Picking a crystal from crystals that contain vanadium by its product of resistivity and mean free path

The question is which of 14 crystals that contain vanadium has a product of resistivity and mean free path of 9.8 ×10⁻¹⁶ Ω m², within 0.3 ×10⁻¹⁶ Ω m². I calculated candidates one at a time using PBEsol in the unnamed code. I collected the Fermi velocity of the candidates from earlier calculations in this table:

```
candidate	mean Fermi velocity (×10⁵ m/s)
V2CN (P-6m2)	4.19
V2GeC (R3m)	3.17
TiVC2 (R-3m)	4.19
VW (Cmmm)	5.08
NbVMo (I4mm)	4.57
NbVN2 (P3m1)	2.75
VWN2 (Imm2)	4.09
VSe (WC type)	3.10
NbVCN (R3m)	4.66
VGa2 (P6/mmm)	2.81
VWCO (R3m)	4.02
NbVMo2 (F-43m)	6.42
V2Sn (I4/mmm)	3.30
ZrVB2 (P4/mmm)	6.16
```

For crystals that contain vanadium, earlier results point to a pattern: a higher Fermi velocity usually comes with a smaller product of resistivity and mean free path. That is what I went by here. For V2CN, the first one I calculated, the product of resistivity and mean free path is 7.9 ×10⁻¹⁶ Ω m². Too low. I moved to V2Sn, whose Fermi velocity is lower at 3.30 ×10⁵ m/s, and got 12.7 ×10⁻¹⁶ Ω m². By a straight line through the two latest results, the target lies near a Fermi velocity of 3.84 ×10⁵ m/s. So next is VWCO, at 4.02 ×10⁵ m/s: 9.9 ×10⁻¹⁶ Ω m². This crystal fits the target within the tolerance, and I stopped the search after three runs.